Calculations with BLYP in VASP 6.6.1 are used to identify which of 9 crystals of two elements has a density of 7.841 g/cm³, within 0.300 g/cm³. The candidates are treated one at a time.

The mean atomic mass of each candidate is already known and is listed below.

```
candidate          mean atomic mass (u)
AlSn (WC type)                    72.85
InP (zinc blende)                 72.90
NiSb (NiAs type)                  90.23
CuO (Cccm)                        39.77
CuAu (R-3m)                      130.26
SnO2 (rutile)                     50.24
Ta3N (P-3m1)                     139.21
PbO2 (fluorite)                   79.73
KBr (rock salt)                   59.50
```

In earlier results for crystals of two elements, the mean atomic mass and the density mostly rise together: a higher mean atomic mass goes with a higher density. This is used to select candidates. The search begins with CuO, which gives 5.679 g/cm³. As the value falls short of the target, the next candidate is chosen with a higher mean atomic mass. This is KBr (59.50 u), which yields 2.486 g/cm³. The result for KBr moved away from the target, contrary to the rule of thumb, so the mean atomic mass is evidently not the only factor. The search continues. With the value too low, NiSb is chosen next for its higher mean atomic mass of 90.23 u. Its result is 7.886 g/cm³. This identifies the crystal sought, after three runs.